For Ta2O5 (Cmmm), we are looking for the share of Ta replaced by Bi that gives a lattice parameter b of 13.23 Å within 0.01 Å. Each run is a PBEsol calculation in the unnamed plane-wave code. The available settings are 0, 8.33, 12.5 and 25 %, and nothing in between can be run.

First up is the run at 0 %, which gives 13.01 Å.

A value that is too low from the very end of the range narrows things down to one side. Our next run therefore used 8.33 %, and it returned 13.09 Å.

Following a straight line through the last two runs, the target should be near 22.9 %. At 25 %, the nearest setting available, we get 13.23 Å.

We are now within the tolerance of the target, so no further runs are needed. In total the search took three runs.

Here are all the runs so far, in the order they were made.

```
share replaced (%)	b (Å)
0	13.01
8.33	13.09
25	13.23
```